The goal is to find the biaxial strain in the (001) plane that brings the maximum zone-centre phonon frequency without LO shift of HfO2 (P4_2/nmc) to 660.8 cm⁻¹, with a tolerance of 4.0 cm⁻¹. Each run is a PBE calculation in Quantum ESPRESSO 7.5. You can only run the calculation at the following settings: -1, 0, +1 and +2 %.

Starting at 0 %, we obtain 651.0 cm⁻¹.

The value lies below the target, and one run alone does not show the direction. So we also calculate at +1 % and get 630.2 cm⁻¹.

This step took us further from the target, so we go to the other side, to -1 %, and get 671.9 cm⁻¹.

Between -1 % and 0 % there is no other setting to try, and the target of 660.8 cm⁻¹ falls between their results. Neither result is within the tolerance. We report 0 % as the closest, with 651.0 cm⁻¹, and note that a straight line between the two results crosses 660.8 cm⁻¹ at about -0.5 %.